### Selecting from crystals of three elements by refractive index

To find a crystal among 9 crystals of three elements with a refractive index of 3.22, within 0.05, the candidates were calculated one by one with LDA, using Quantum ESPRESSO 7.5.

Values of the minimum direct gap for all candidates came from earlier calculations and are shown below.

```
candidate            minimum direct gap (eV)
LiTaO3 (R3c)                             3.8
BaTiO3 (P4mm)                            2.1
YAlN2 (P3m1)                             2.5
ZrHfO4 (Pmmn)                            4.2
CaHF (half-Heusler)                      4.8
SiSn3C4 (P-43m)                          1.8
Ag3AuS2 (R32)                            1.4
MgHF (half-Heusler)                      4.1
BaTiO3 (R3m)                             2.4
```

For crystals of three elements, a larger minimum direct gap had mostly coincided with a lower refractive index in earlier results, so candidates were selected with this in mind.

For the first candidate, LiTaO3, the calculation gave a refractive index of 2.28. Since the result was too low, the next candidate was chosen with a smaller minimum direct gap. This was SiSn3C4 (1.8 eV), which gave 2.99. To bring the value up, the search moved to a smaller minimum direct gap: Ag3AuS2, with 1.4 eV, gave 3.20. The search therefore ended with this crystal, which came within the tolerance of the target.